The band gap of YScInN3 (P3m1) depends on the biaxial strain in the (0001) plane. The setting at which it reaches 1.968 eV, within 0.020 eV, is located here by calculations with HSE06 in VASP. The crystal structures had previously been relaxed with PBE, and these calculations were made on the relaxed structures. The available settings are restricted to -3, -1.5, 0, +1.5 and +3 %, and no intermediate values can be computed.

A first calculation at 0 % yields 2.260 eV.

As the result is too high and its dependence on the setting is not yet known, a second run is carried out at −3 %. The value obtained is 1.961 eV.

This value lies within the tolerance, so no further runs are needed.

Interpolated between the runs, the exact target of 1.968 eV lies at approximately −2.93 %.